# How the mean nearest-neighbour distance of NiPtSiGe (P2_1/m) depends on biaxial strain in the (100) plane: status of the search

This part concerns NiPtSiGe (P2_1/m). Using PET-OMAD-S calculations in UPET 0.3.1, I search for the biaxial strain in the (100) plane at which its mean nearest-neighbour distance is 2.3400 Å, give or take 0.0008 Å. For this question I am limited to the settings -2.25, -1.5, -0.75 and 0 %, and I cannot place runs between them.

My first calculation was at 0 %. The result is 2.3426 Å. The value so far was too high. Since stretching a crystal usually moves its atoms apart, I moved to -0.75 %, on the side this points to, and obtained 2.3385 Å. I found no setting that works. The target of 2.3400 Å falls between the results for -0.75 % and 0 %, and there is no available setting between these two. Both results miss the tolerance. The closest is -0.75 %, at 2.3385 Å. Interpolating linearly, I estimate that the target would be reached at about -0.48 %.